**Tuning the minimum direct gap of CaSe (rock salt) by pressure**

The aim is to find the pressure at which CaSe (rock salt) has a minimum direct gap of 4.003 eV to within 0.007 eV. Each run is an HSE06 calculation in VASP 6.6.1. The crystal structures had been relaxed with PBEsol before these calculations. Runs are restricted to 0, 1, 2 and 4 GPa, with no intermediate settings possible.

At 4 GPa, the first calculation yields 3.872 eV.

At the end of the range, the first run fell short of the target. That leaves the settings on one side only. With 1 GPa, the result is 3.971 eV.

A straight line through the last two results puts the target near 0.0 GPa. We run the nearest available setting, 0 GPa, and get 4.004 eV.

This meets the target within the tolerance, which ends the search.